For W2TeSe3 (single layer), which strain along the line at right angles to a shortest lattice vector under uniaxial stress gives a band gap of 1.372 eV, within 0.006 eV? I find out by running PBE calculations in VASP 6.6.1. You can choose among 0, +0.75, +1.5 and +2.25 %, since these are the settings at which runs can be done.

I begin with 0 %, which yields 1.403 eV.

Because the first setting was already the last one available in its direction, a value that is too high leaves me with one side to search. I pick +1.5 % and obtain 1.331 eV.

Drawing a straight line through the last two results, I expect the target near +0.65 %. I run the closest available setting, +0.75 %, and get 1.370 eV.

This meets the target of 1.372 eV within the tolerance, and the search stops.